Here I determine the biaxial strain in the (010) plane at which ScInO3 (C2/m) reaches a volume per atom of 13.074 Å³, within 0.030 Å³, by calculation with PET-OMAD-S in UPET 0.3.1. Only the following settings can be computed: 0, +1, +2 and +3 %.

A first run at 0 % yields 12.568 Å³.

With the value too low, I use the fact that stretching a crystal usually gives it more volume and pick +2 % next. This gives 12.906 Å³.

A straight line through the last two runs reaches the target at about +3.0 %. The nearest available setting is +3 %, which gives 13.084 Å³.

With this I have met the target of 13.074 Å³ after three runs.